### A target band gap among crystals of space group R3m

Which of 12 crystals of space group R3m has a band gap of 0.6 eV? A deviation of up to 0.1 eV is accepted. The band gap is computed with LDA in Elk 10.4.9, for one crystal after another. Structure relaxation was done in a separate step with PBEsol. The table below gives the known mean atomic mass of each candidate.

| candidate | mean atomic mass (u) |
|---|---|
| ZnGaPS | 49.53 |
| CdSnSeS | 85.54 |
| ZnCdO2 | 52.45 |
| CsGeCl3 | 62.38 |
| MgGeSeS | 51.99 |
| ZnSiN2 | 30.37 |
| ZnHgTeSe | 118.14 |
| SiPbC2 | 64.83 |
| AlInP2 | 50.94 |
| MgPbSeS | 85.63 |
| InAgSeS | 83.43 |
| SrHfO3 | 62.82 |

Earlier results for crystals of space group R3m show that those with a higher mean atomic mass mostly have a smaller band gap. This guides the choice of candidates.

The first candidate is MgGeSeS. Its band gap comes out as 0.8 eV.

This result is too high. The next candidate therefore has a higher mean atomic mass. It is CsGeCl3, with a mean atomic mass of 62.38 u. Its result is 1.2 eV.

The rule of thumb fails for CsGeCl3, whose result moved away from the target. This shows that the mean atomic mass does not explain everything. The search proceeds. Since the value is too high, the next crystal needs a higher mean atomic mass. InAgSeS has a mean atomic mass of 83.43 u. Its calculated value is 0.0 eV.

Fitting a straight line to the last two results gives a mean atomic mass of about 72.91 u. Of the candidates left, SiPbC2 is closest, with 64.83 u. It yields 0.6 eV.

The sought crystal has been found. No further candidates are checked.